The task is to find, among 14 crystals of space group P6_3mc, a crystal whose volume per atom is 8.348 Å³, within 1.000 Å³. Each candidate is calculated in turn with PBE as implemented in the unnamed code.

The following table gives the mean atomic mass, which is known for all candidates.

| candidate | mean atomic mass (u) |
|---|---|
| Rh | 102.9 |
| ZrAl2N3 | 31.2 |
| Mg2ZnTe3 | 82.8 |
| ZnBe2Se3 | 53.4 |
| GaIn2As3 | 87.4 |
| CdHg2Te3 | 149.4 |
| GaN | 41.9 |
| Si5Ge | 35.5 |
| BiAs | 142.0 |
| MgZn2Te3 | 89.6 |
| Zr2AlN3 | 41.9 |
| Hf2AlN3 | 71.0 |
| Li2B3 | 9.3 |
| Te | 127.6 |

Earlier results for crystals of space group P6_3mc show a tendency for the volume per atom to be larger when the mean atomic mass is higher. This is used to guide the selection.

The search begins with ZrAl2N3. Its volume per atom is 12.336 Å³. The result lies above the target. Moving to a lower mean atomic mass, we calculate Li2B3 (mean atomic mass 9.3 u) and find 7.904 Å³. With this result, the crystal sought has been found, after two runs in total.